**Dependence of the density of MoSiGe (I4mm) on biaxial strain in the (001) plane**

Calculations with LDA in Quantum ESPRESSO 7.5 are used to identify the biaxial strain in the (001) plane that brings the density of MoSiGe (I4mm) to 7.61 g/cm³, within 0.02 g/cm³. Results can be obtained at 0, +0.8, +1.6 and +2.4 %, and at no other settings.

A first calculation is carried out at 0 % and returns 7.90 g/cm³. It is known that stretching a crystal usually lowers its density. As the value at this stage is too high, the search proceeds to +1.6 %, which gives 7.70 g/cm³. Drawing a straight line through the two most recent runs gives an estimate of about +2.32 %. Of the available settings, +2.4 % lies nearest, and the run there gives 7.60 g/cm³. The value falls within the accepted tolerance, which brings the search to an end after three runs.

For reference, the runs are tabulated below in the order of their execution.

| strain (%) | density (g/cm³) |
|---|---|
| 0 | 7.90 |
| 1.6 | 7.70 |
| 2.4 | 7.60 |